Which of 11 films that contain nitrogen has an electron affinity of 2.561 eV, within 0.070 eV? We calculated the electron affinity with PBE in CP2K, one candidate at a time. These calculations were performed on structures relaxed earlier with PBEsol.

Values of the band gap from earlier calculations are collected for all candidates in the following table.

| candidate | crystal structure | film | band gap (eV) |
|---|---|---|---|
| YSc4InN6(110) | – | 9 Å, In at the surface | 0.46 |
| GaAlN2(11-20) | R3m | 6.3 Å | 2.08 |
| Sc2InN3(10-10) | P-3m1 | 8.4 Å | 0.25 |
| Al2B3N5(100) | C2 | 6.3 Å | 3.29 |
| AlBN2(11-20) | P3m1 | 12.8 Å | 1.85 |
| Ge2SiN4(010) | P2_1/m | 6.1 Å | 1.36 |
| TiSiN2O(010) | Cc | 11.6 Å | 1.84 |
| Sc2Al3InN6(10-10) | P31m | 14.8 Å | 2.11 |
| NaGeNO(100) | Pca2_1 | 8.4 Å | 2.24 |
| Ti2N2O(110) | Cmc2_1 | 5.1 Å | 2.25 |
| AlGaInN3(010) | Cm | 9.7 Å | 1.23 |

Earlier results establish a tendency within films that contain nitrogen: those with a larger band gap mostly have a smaller electron affinity. The candidates were chosen with this in mind.

The first candidate, TiSiN2O(010), gives an electron affinity of 3.402 eV. As the result exceeds the target, we turned to a crystal with a larger band gap, namely Ti2N2O(110) (2.25 eV), which yields 2.558 eV. The result lies within the tolerance, and this crystal is therefore the one sought.